### The band gap of crystals that contain tantalum: locating a match

Among 8 crystals that contain tantalum, which one has a band gap of 1.18 eV (within 0.20 eV)? We compute candidates singly with HSE06 in VASP. Before these calculations, PBEsol relaxes the crystal structures.

The mean atomic mass is known beforehand for every candidate, as the table shows.

```
candidate         structure  mean atomic mass (u)
TaAs              NiAs type                 127.9
TaVO5                  I4mm                  44.6
KLiTaNbO6                R3                  41.6
TaN                  I4_1md                  97.5
TaNb2VO10                Cm                  41.3
Ba2LuTaO6             Fm-3m                  72.7
BaTaO3     cubic perovskite                  73.3
TaNbO5               Pmn2_1                  50.6
```

We let earlier results guide the choice: for crystals that contain tantalum, the band gap is mostly smaller where the mean atomic mass is higher.

First we compute TaNbO5 and find a band gap of 3.46 eV.

The value lies above the target, so the next candidate has a higher mean atomic mass: TaN at 97.5 u, giving 1.06 eV.

With this the target 1.18 eV is reached, and this crystal is our answer. The search uses two runs.